Which of 10 crystals that contain selenium has a mean nearest-neighbour distance of 2.8211 Å, within 0.0100 Å? We calculate the mean nearest-neighbour distance candidate by candidate with r2SCAN in VASP. Each candidate comes with a known mean atomic mass, as listed here:

| candidate | structure | mean atomic mass (u) |
|---|---|---|
| Hg4PbTe4Se | R3m | 160 |
| MgCd7Se8 | P3m1 | 90 |
| NaTlSe2 | I-4m2 | 96 |
| Zn4Se3S | P3m1 | 66 |
| ZnCd2Te2Se | Imm2 | 104 |
| Ge2Sn2Te3Se | Cm | 106 |
| AlSe | I4/mmm | 53 |
| GaSe | I4/mmm | 74 |
| Ag6SbPSe6 | R3 | 91 |
| CdAg2SnTe2Se2 | Aem2 | 108 |

Earlier results for crystals that contain selenium show that those with a higher mean atomic mass mostly have a larger mean nearest-neighbour distance. This guides the choice of the next candidate. The search opens with CdAg2SnTe2Se2. Its mean nearest-neighbour distance is 2.6593 Å. To raise the result, we pick Hg4PbTe4Se, whose mean atomic mass is higher at 160 u. The calculation gives 2.8269 Å. The result lies within the tolerance. We take this crystal as the answer and end the search.